A longitudinal speed of sound of 4.494 km/s, within 0.100 km/s, is the target for a search among 13 crystals of space group Pm that contain phosphorus. The calculations use PET-OMAD-S in UPET, one candidate after another.

The following table lists the mean nearest-neighbour distance for every candidate, taken from earlier calculations.

```
candidate      mean nearest-neighbour distance (Å)
Ga7BP8                                        2.23
In2AsP                                        2.57
GaIn3As2P2                                    2.49
AlGa3Sb3P                                     2.51
Al2In3AsPN3                                   2.12
Al7InSb3As2P3                                 2.45
Al3GaSb2AsP                                   2.47
Cu3PS4                                        2.17
Al2Ga2P3N                                     2.15
AlGa3As2P2                                    2.38
Al3GaSbAs2P                                   2.44
AlIn5As3P3                                    2.52
B12Bi2SbAs3P6                                 2.03
```

For crystals of space group Pm that contain phosphorus, earlier results link a larger mean nearest-neighbour distance to a lower longitudinal speed of sound in most cases. The choice of the next candidate follows this trend. Starting with Cu3PS4, the result is 5.189 km/s. The result is too high. A crystal with a larger mean nearest-neighbour distance follows, AlGa3As2P2 at 2.38 Å, and gives 5.384 km/s. Against the rule of thumb, AlGa3As2P2 moved the result away from the target. The mean nearest-neighbour distance alone does not decide the outcome. To lower the result, a crystal with a larger mean nearest-neighbour distance is taken: In2AsP (2.57 Å). Its result is 4.300 km/s. A straight line through the two latest results gives about 2.54 Å for the mean nearest-neighbour distance. The nearest candidate left, AlIn5As3P3 at 2.52 Å, gives 4.506 km/s. Its result meets the target of 4.494 km/s within the tolerance, and the search among the crystals ends.